### Crystals of space group P4/mmm that contain platinum: search for a given shear modulus

Among 13 crystals of space group P4/mmm that contain platinum, we looked for a shear modulus of 14.96 GPa to within 3.00 GPa, calculating one candidate at a time with PET-OMat-S in UPET. The table below lists the volume per atom of each candidate, taken from earlier calculations.

| candidate | volume per atom (Å³) |
|---|---|
| Ti2CuPt | 15.2 |
| Sr2VPtO6 | 12.6 |
| Fe6CuPt | 12.3 |
| Ti2AuPt | 16.2 |
| Fe3Ni2Pt | 12.2 |
| CrFePt2 | 13.3 |
| Al6CoNi4Pt | 12.4 |
| Fe6PdPt | 13.0 |
| TaNbPt6 | 16.0 |
| Zr2AgPt | 19.6 |
| Co2Ni9Pt | 11.2 |
| LaZnPt2 | 19.6 |
| Ti2AgPt | 16.4 |

The choice followed earlier results for crystals of space group P4/mmm that contain platinum, in which a larger volume per atom was mostly accompanied by a lower shear modulus. The first candidate was Sr2VPtO6, and its shear modulus came out as 76.05 GPa. Since the result was too high, we chose Ti2AgPt, with a larger volume per atom (16.4 Å³). Its result was 54.75 GPa. This was too high, so a crystal with a larger volume per atom came next: Zr2AgPt, whose volume per atom is 19.6 Å³. It gave 16.02 GPa. It was within the tolerance, so this crystal was the one sought and the search stopped.